**Search over pressure for a prescribed density of HgS (zinc blende)**

This section describes a search for the pressure that brings the density of HgS (zinc blende) to 7.90 g/cm³, within 0.02 g/cm³. All runs use PBEsol in VASP. The set of admissible settings is restricted to 0, 1, 2 and 3 GPa.

The search begins at 0 GPa, where the result is 7.57 g/cm³. With the value too low, the relation that pressure raises the density determines the side on which to continue. The run at 2 GPa returns 7.80 g/cm³.

The straight line through the two latest results crosses the target at about 2.9 GPa. Accordingly, the next run is made at 3 GPa, the closest available setting. It gives 7.91 g/cm³. This is sufficiently close to 7.90 g/cm³, and the search concludes at this point.

The runs described above are listed below in the order in which they were performed.

```json
[
  {"pressure (GPa)": 0, "density (g/cm³)": 7.57},
  {"pressure (GPa)": 2, "density (g/cm³)": 7.80},
  {"pressure (GPa)": 3, "density (g/cm³)": 7.91}
]
```